Finding the strain along [001] under uniaxial stress at which Sn4SeS7 (Cm) has the desired effective hole mass

This search concerns Sn4SeS7 (Cm): which strain along [001] under uniaxial stress brings its effective hole mass to 0.528 mₑ, within 0.006 mₑ? Each run is a calculation with LDA in CP2K. The runs are restricted to the settings -2, -1, 0, +1 and +2 %. Intermediate values cannot be computed.

The first run, at -2 %, gives 0.582 mₑ. Since the first run was made at an extreme setting and returned a value that was too high, the search can continue in one direction only. The next run used -1 % and gave 0.564 mₑ. By a linear estimate from the last two runs, the target lies near +1.0 %. The closest available setting, +1 %, gives 0.518 mₑ. With the target between the values at -1 % and +1 %, the next setting is 0 %. It yields 0.546 mₑ. Neither 0 % nor +1 % gives a result within the tolerance, although the target of 0.528 mₑ lies between them and no setting exists between the two. Of these, +1 % is closer, with 0.518 mₑ. By a straight line between the two results, the target would be reached at about +0.6 %.